Searching crystals of three elements for a chosen volume per atom

We look for a crystal among 11 crystals of three elements with a volume per atom of 12.20 Å³, to within 0.40 Å³. Each candidate is calculated separately, using AM05 in VASP.

We already have the mean atomic mass for all candidates, as listed here.

\begin{tabular}{lrr}
\hline
candidate & structure & mean atomic mass (u) \\
\hline
SrGa3Pt & I4mm & 98.37 \\
SrRuO3 & cubic perovskite & 47.34 \\
Sr3Ti2O7 & I4/mmm & 39.22 \\
Li2MnN2 & P-3m1 & 19.37 \\
TiPdGe & half-Heusler & 75.64 \\
CoNi2Pd & F-43m & 70.68 \\
NbMo2N3 & P-3m1 & 54.47 \\
Y2Ga3N5 & R-3m & 45.70 \\
BaTaO3 & cubic perovskite & 73.26 \\
NaBiS2 & P4/mmm & 74.02 \\
PdIrO2 & R-3m & 82.66 \\
\hline
\end{tabular}

In earlier results for crystals of three elements, the volume per atom has mostly been larger where the mean atomic mass is higher, so the mean atomic mass serves as a guide for picking candidates. The first candidate is Y2Ga3N5, and its volume per atom comes out as 11.33 Å³. Too low, so we choose a higher mean atomic mass. The next candidate is SrRuO3 (47.34 u), which gives 11.97 Å³. Its result is within the tolerance, so the search stops here with this crystal as the answer.